## Tuning the mean nearest-neighbour distance of Si2GeSnO8 (Pmmm) through the strain along [010] under uniaxial stress

This section searches for the strain along [010] under uniaxial stress at which Si2GeSnO8 (Pmmm) has a mean nearest-neighbour distance of 1.8378 Å, within 0.0007 Å. The runs use rigid-ion Morse in LAMMPS. At present, the runs are limited to 0, +0.5, +1 and +1.5 %.

At +1.5 %, the starting run gives 1.8525 Å.

It is known that stretching a crystal usually moves its atoms apart. With the current value too high, the next setting is +0.5 %, and it gives 1.8432 Å.

By a linear estimate from the last two runs, the target lies at about -0.08 %. Running at 0 %, the nearest available setting, gives 1.8378 Å.

With the target of 1.8378 Å met within the tolerance, the search ends.